I looked among 12 crystals that contain vanadium for a Debye temperature of 581.2 K, within 10.0 K. The Debye temperature was calculated for one candidate after another, with PET-OMat-S in UPET.

I start from the volumes per atom obtained in earlier calculations, which the table below gives for each candidate.

```
candidate    structure  volume per atom (Å³)
ZrHf2VO8          Cmmm                12.200
VPt2              Immm                14.701
TaVSi4          P6_222                13.843
Li4VInO6            Cm                12.083
Ti2NbVCr2N6       P3m1                 9.432
Sr2VSbO6          Amm2                16.184
Ta2VC3            C2/c                10.632
Hf3VO8            Pmmm                10.490
VPt2Si3         Pmc2_1                14.547
V2CoNiSi2          R3m                13.397
ZrV2C3          I4/mmm                10.490
TiVMnCo           P4mm                12.490
```

For crystals that contain vanadium, earlier results indicate that a larger volume per atom mostly goes with a smaller value of Debye temperature, and I chose the candidates with this in mind.

For the first candidate, Sr2VSbO6, the Debye temperature is 349.8 K. Since the result is too low, the next candidate has a smaller volume per atom. I chose ZrHf2VO8 (12.200 Å³), which gives 535.1 K. A straight line through the last two results puts the target at a volume per atom of about 11.209 Å³. Of the remaining candidates, Ta2VC3 comes nearest, at 10.632 Å³. It gives 581.8 K. So this is the crystal that the search was meant to find, reached after three runs.